**A target volume per atom among crystals of three elements**

The question here is which of 9 crystals of three elements has a volume per atom of 14.35 Å³, within 0.50 Å³. The volume per atom is calculated for one candidate at a time with PBEsol in the unnamed plane-wave code. For all candidates, the known mean atomic mass is given in the following table.

\begin{tabular}{lrr}
\hline
candidate & structure & mean atomic mass (u) \\
\hline
Ba3SbP & P1 & 112.9 \\
TiGeSb & P4/nmm & 80.8 \\
CaIrN2 & R-3m & 65.1 \\
YAl3N4 & P-1 & 28.2 \\
H2CBr2 & C2/c & 34.8 \\
PbZrO3 & cubic perovskite & 69.3 \\
SnSeS & P3m1 & 76.6 \\
RbVF3 & cubic perovskite & 38.7 \\
SrB3C3 & Pm-3n & 22.3 \\
\hline
\end{tabular}

Among crystals of three elements, a higher mean atomic mass has mostly gone with a larger volume per atom in earlier results, and the choice of candidates follows this.

1. For TiGeSb, the first candidate, the volume per atom comes out as 18.36 Å³.
2. Since the value is too high, a crystal with a lower mean atomic mass is chosen next. This is PbZrO3, with 69.3 u, and it gives 14.20 Å³.

The tolerance is satisfied, which identifies this crystal as the one the search was looking for.